For InSb (zinc blende), we seek the compressive stress along x at which the energy above the undeformed crystal comes to 252 meV/atom within 10 meV/atom, using r2SCAN calculations in the unnamed plane-wave code. Calculations are available only at 1, 3, 5 and 8 GPa, so the answer must be chosen from these settings.

At 1 GPa, the starting point, the result is 3 meV/atom. Because the energy rises as the crystal is deformed further, a value that is too low calls for a move to 5 GPa. That setting gives 224 meV/atom.

Moving on in the same direction to 8 GPa gives 249 meV/atom, since the previous step had not gone far enough. This agrees with the target of 252 meV/atom within the tolerance, so the search ends after three runs.